This workflow looks for the biaxial strain in the (001) plane that brings the band gap of SiGe5N8 (I-4) to 1.94 eV, allowing a deviation of 0.01 eV, and answers the question with PBEsol calculations in GPAW. Runs are possible only at the following settings: -0.75, 0, +0.75 and +1.5 %.

The search begins at +0.75 %, where the calculation gives 2.04 eV. This is too high, and a single run does not show which way the setting should move, so a second run follows at 0 %. It gives 2.13 eV. A linear estimate based on the last two runs gives about +1.58 %, and the run at the nearest available setting, +1.5 %, results in 1.94 eV. This meets the target within the allowed tolerance, and the search ends with three runs in total.